Our aim was to tune the strain along [100] under uniaxial stress until the volume per atom of Si2GeO6 (C2) came within 0.02 Å³ of 13.67 Å³. All runs were done in UPET with PET-OMat-S. The runs were limited to 0, +1, +2 and +3 %, so no other settings were available to us.

We started at 0 % and got 13.64 Å³. Our current value is too low. From physics we expect that stretching a crystal usually gives it more volume. Following that, we chose +1 %, and it gave 13.73 Å³. We could not find a setting that hits 13.67 Å³ within the tolerance. It sits between the results of the neighbouring settings 0 % and +1 %. Of these, 0 % comes closest with 13.64 Å³. Drawing a straight line between them suggests the target would be reached at about +0.3 %.